The mean nearest-neighbour distance of SrVO3 (cubic perovskite) is to reach 2.0785 Å within 0.0006 Å. The shear strain between [110] and [001] needed is found by calculations with r2SCAN in VASP 6.6.1. Of all settings, only 0, +2.25, +4.5 and +6.75 % can be used for runs.

Starting at 0 %, the result is 2.0826 Å. The first run used the extreme setting, and its value was too high, so only settings on one side remain. Next is +4.5 %, giving 2.0742 Å.

A straight line through the last two results points to about +2.2 %. The nearest setting, +2.25 %, gives 2.0783 Å. That matches 2.0785 Å within tolerance, and the search stops here, after three runs.